Identifying, among crystals that contain scandium, a crystal with a given volume per atom

Among 12 crystals that contain scandium, a crystal with a volume per atom of 10.92 Å³, within 0.40 Å³, was sought by calculating the volume per atom of one candidate after another with PBEsol in GPAW.

Each candidate's mean atomic mass, which is known in advance, appears in the following table.

```
candidate              mean atomic mass (u)
ScAlAs2 (Pnma)                         55.4
Sc2GeTe4 (I-4m2)                       96.1
Sc2Ti2O7 (C2/m)                        27.1
ScTaAlAs (Pm)                          82.0
ScTiBi2O6 (R3)                         60.7
ScAgSn (half-Heusler)                  90.5
YSc3O6 (R3)                            32.0
YSc2N3 (Immm)                          36.8
LaScO3 (P3m1)                          46.4
Sc2O3 (P-3m1)                          27.6
ScTaO4 (Pc)                            48.3
Sc2AlAs3 (P-6m2)                       56.9
```

Among crystals that contain scandium, a higher mean atomic mass has in earlier results mostly gone with a larger volume per atom, which served as a guide in choosing the next candidate.

The search begins with ScTiBi2O6, which gives 12.67 Å³. The value being too high, the search turns to ScAlAs2, which has a lower mean atomic mass (55.4 u). Its calculated value is 19.14 Å³. The value for ScAlAs2 departs from the expected trend, and the mean atomic mass is therefore not all that counts. As the value is above the target, Sc2O3 is chosen next for its lower mean atomic mass of 27.6 u, and it gives 10.80 Å³. This crystal is therefore the one that was sought, and the search ended there.